Selection of a candidate from films that contain oxygen on the basis of work function

We sought, among 10 films that contain oxygen, a crystal with a work function of 4.561 eV, within 0.090 eV. The work function was calculated for one candidate at a time with PBE in the unnamed code.

The following table lists, for each candidate, the mean nearest-neighbour distance established in earlier calculations.

```
candidate         crystal structure                    film  mean nearest-neighbour distance (Å)
TiWO4(100)                  P-42_1m                   9.6 Å                               1.8987
Sr4As2O(100)                 I4/mmm                   7.3 Å                               2.7529
Fe2O3(0001)                    R-3c                   8.9 Å                               1.8731
Ba4Sr8As6O3(100)                  –  7 Å, Ba at the surface                               2.7631
TiNbO4(010)                    Cmmm                  13.6 Å                               1.9580
ZnCd3O4(010)                   C2/m                   8.2 Å                               2.1513
IrWO5(110)                     Amm2                   6.8 Å                               1.8115
Y2BiO2(100)                  I4/mmm                   3.9 Å                               2.3715
VTeO(100)                      Cmmm                  12.8 Å                               2.1238
FeCuSeO(11-20)                 P3m1                   7.0 Å                               2.0392
```

For films that contain oxygen, earlier calculations indicate that the work function is mostly smaller where the mean nearest-neighbour distance is larger. This relation informed the order in which candidates were examined.

1. For VTeO(100), taken first, the result is 4.971 eV.
2. Being above the target, this result points to a larger mean nearest-neighbour distance. ZnCd3O4(010), with 2.1513 Å, was therefore calculated next and gives 4.881 eV.
3. As the result exceeds the target, we turned to Y2BiO2(100), whose mean nearest-neighbour distance is larger (2.3715 Å). The calculated value is 4.579 eV.

This crystal meets the requirement, and no further candidates were examined.